In this exercise, the density of 12 crystals of space group P-3m1 that contain chlorine is calculated candidate by candidate with PBEsol in GPAW, until one is found at 3.006 g/cm³ within 0.100 g/cm³. For all candidates, the mean atomic mass is known in advance. The values are as follows.

| candidate | mean atomic mass (u) |
|---|---|
| In2AuCl3 | 89 |
| Na2InCl3 | 45 |
| Rb2LiRhCl6 | 49 |
| Rb2CuAsCl6 | 52 |
| Cs2InCuCl6 | 66 |
| In2CuCl3 | 67 |
| Cs2GaCuCl6 | 61 |
| KTlCl2 | 79 |
| CuAu2Cl3 | 94 |
| Cu2AuCl3 | 72 |
| Rb2ZnNiCl6 | 51 |
| Cs2AlCuCl6 | 57 |

For crystals of space group P-3m1 that contain chlorine, earlier results indicate that the density is mostly higher where the mean atomic mass is higher. The choice of candidate is guided accordingly.

The first candidate is KTlCl2. Its density comes out as 4.225 g/cm³. Since the value is too high, the next candidate should have a lower mean atomic mass. We choose In2CuCl3 (67 u), which gives 4.917 g/cm³. Contrary to the guide, the value for In2CuCl3 departs from the target. The mean atomic mass does not account for everything, and the search is continued. As the result is too high, we proceed to Rb2ZnNiCl6, whose mean atomic mass of 51 u is lower. The calculation gives 3.453 g/cm³. A linear estimate from the last two results places the target near a mean atomic mass of 46 u. The closest remaining candidate is Na2InCl3, with 45 u. It yields 3.019 g/cm³. The value is within the tolerance of the target, and this crystal is the one sought.